Dependence of the volume per atom of Ga5AsP4 (R3m) on the pressure and choice of a working point

The question here is which pressure gives Ga5AsP4 (R3m) a volume per atom of 20.505 Å³, to within 0.020 Å³. Calculations with PBEsol, run in ABINIT 10.8.3, are used to answer it. Calculations are available only at the following settings: 0, 0.5, 1 and 2 GPa.

Run 1 is made at 1 GPa. It gives 20.398 Å³. Because pressure lowers the volume per atom, a result that is too low tells us which side to search next. The protocol takes 0.5 GPa and obtains 20.519 Å³. The deviation from the target is now within the tolerance. The search therefore ends after two runs. For reference, interpolating between the runs gives about 0.558 GPa as the setting for exactly 20.505 Å³.